At what biaxial strain in the (100) plane does the minimum direct gap of LaBi3O8 (Cm) come to 1.62 eV, within 0.01 eV? I answered this with r2SCAN calculations in GPAW 26.7.0. Only a fixed set of settings was available for the calculations, namely 0, +1.5, +3 and +4.5 %, so the answer has to be one of these.

At +1.5 %, the first calculation gives 1.55 eV.

This is too low, and one run does not show which way to go, so a second run was made at +3 %. It gives 1.48 eV.

A linear estimate based on the last two runs gives about 0.0 %. The nearest available setting is 0 %, and there the result is 1.62 eV.

As this falls within the tolerance, no further runs were needed.

All the calculations mentioned so far are collected in the table below, in chronological order.

```
strain (%)  minimum direct gap (eV)
1.5                            1.55
3                              1.48
0                              1.62
```